The aim is to identify, among 13 crystals of space group P3m1, a crystal whose mean nearest-neighbour distance is 1.986 Å within 0.040 Å. Calculations with r2SCAN in VASP 6.6.1 are performed on one candidate at a time.

The table below gives the mean atomic mass, known in advance, for every candidate.

| candidate | mean atomic mass (u) |
|---|---|
| MgZn7Se2S6 | 52.02 |
| Si7C9 | 19.04 |
| Mg2ZnO3 | 27.00 |
| NbMo3C2N2 | 54.10 |
| ScGaBN3 | 27.92 |
| InBSb2 | 92.29 |
| GeSnPb2 | 151.44 |
| ScIn3N4 | 55.68 |
| ReWMoS9 | 62.88 |
| Li4Se3S | 37.09 |
| Al2GaB3As6 | 50.47 |
| TiAl | 37.42 |
| MgZnHgS3 | 64.41 |

For crystals of space group P3m1, the mean atomic mass and the mean nearest-neighbour distance have been found to rise together in most cases, which informs the selection of the next candidate.

1. The first calculation concerns ScIn3N4 and yields a mean nearest-neighbour distance of 2.141 Å.
2. Because this value is above the target, the next calculation concerns Li4Se3S, whose mean atomic mass is lower, at 37.09 u. It returns 2.520 Å.
3. The calculation for Li4Se3S departs from the target rather than approaching it. This indicates that other factors besides the mean atomic mass play a part. The search goes on. As the result is too high, Si7C9 is chosen next, its mean atomic mass of 19.04 u being lower. It produces 1.761 Å.
4. A linear estimate from the last two results puts the target near a mean atomic mass of 24.39 u. Of the candidates still available, Mg2ZnO3, at 27.00 u, is closest, and its calculation yields 1.970 Å.

This crystal thus satisfies the condition of the search, which ends here.